One by one, 12 crystals that contain indium can be calculated with GFN1-xTB in tblite. The question is which of them has a maximum zone-centre phonon frequency without LO shift of 404 cm⁻¹, within 10 cm⁻¹. Earlier calculations give the volume per atom of each candidate, as listed below.

```
candidate,volume per atom (Å³)
Ga4InAs2P3 (Cm),23.3
Ga2InSbN4 (P-42m),14.1
Al2InBP4 (P3m1),20.3
In2AsP (Pm),27.2
Ga2InBAs4 (Pm),21.2
Al5InP6 (C222),22.3
InAs (zinc blende),28.2
In4SbP3 (P-43m),28.2
Al3In2P5 (R3m),23.4
In5AsP4 (Imm2),26.9
In5SbAs2P2 (Imm2),28.5
Al2In4SbP5 (Cm),25.1
```

Within crystals that contain indium, earlier results link a larger volume per atom to a lower maximum zone-centre phonon frequency without LO shift in most cases. That link steers the choice.

Calculated first, InAs yields a maximum zone-centre phonon frequency without LO shift of 228 cm⁻¹. Since the result is too low, the search turns to Al5InP6, whose volume per atom is smaller at 22.3 Å³. Its result is 395 cm⁻¹. This is the crystal the search was looking for, found after two runs.